The question is which biaxial strain in the (010) plane gives SiSn (Cm) an in-plane stress of 2.27 GPa, allowing 0.20 GPa. It is settled by PBEsol calculations in GPAW. Calculations are available only at the following settings: -2, -1, +1 and +2 %.

The search begins at -2 %, with a result of -2.51 GPa.
It is known that more stretching needs more tensile stress. With the current value too low, the next run uses -1 % and yields -1.27 GPa.
The last two runs, joined by a straight line, point to roughly +1.9 %. +2 % is the closest setting available and yields 2.32 GPa.
Here the result is close enough to 2.27 GPa to fall within the tolerance, which ends the search.

The table below gives every run in the sequence in which it was performed.

```
strain (%)  in-plane stress (GPa)
-2                          -2.51
-1                          -1.27
2                            2.32
```